We want to find the biaxial strain in the (001) plane at which In4BP5 (Cm) has a mean nearest-neighbour distance of 2.3505 Å, give or take 0.0020 Å. To find it, we run PBE in VASP 6.6.1. We can only run the calculation at a fixed set of settings, namely -2, -1, 0, +1 and +2 %.

At +2 %, the first calculation comes out at 2.3592 Å.

The value so far is too high. We know that stretching a crystal usually moves its atoms apart, so the next setting should lie on the side that corrects this. That points to 0 %, which gives 2.3443 Å.

Using a straight line through the two latest runs, we'd expect the target at about +0.8 %. We run the nearest setting, +1 %, and get 2.3518 Å.

That is within the tolerance, so the search ends here, after three runs.